Which of 13 crystals that contain nickel has a formation energy of -1.830 eV/atom, within 0.100 eV/atom? To answer this, candidates are calculated one after another using PBE+U in VASP.

The mean atomic mass is already known for every candidate and is listed below.

```
candidate    structure  mean atomic mass (u)
Gd4Ni2PtC5        C2/m                  83.5
NaNi4F13           I-4                  28.0
K14Ni2O9            P1                  32.3
RbK3Ni2O4         Cccm                  38.4
Na3MnNi3O8        R-3m                  28.5
KScNiF6           Imma                  28.5
HoNiO3            Pnma                  54.3
KCrNiF6           Imma                  29.3
KInNiF6           Imma                  36.3
Gd3Ni6Si2        Im-3m                  80.0
Eu2Ni15Mo2        R-3m                  72.4
Sr2LaNi4O8        Amm2                  45.1
Sr5V3Ni2O14      P-3m1                  38.8
```

Earlier results for crystals that contain nickel show that those with a higher mean atomic mass mostly have a higher formation energy, and this guides the choice of candidates.

The search starts with Na3MnNi3O8, which gives -1.474 eV/atom.

This is too high, so a crystal with a lower mean atomic mass comes next: NaNi4F13, whose mean atomic mass is 28.0 u. It gives -1.859 eV/atom.

The result is within tolerance of the target, which identifies this as the crystal sought.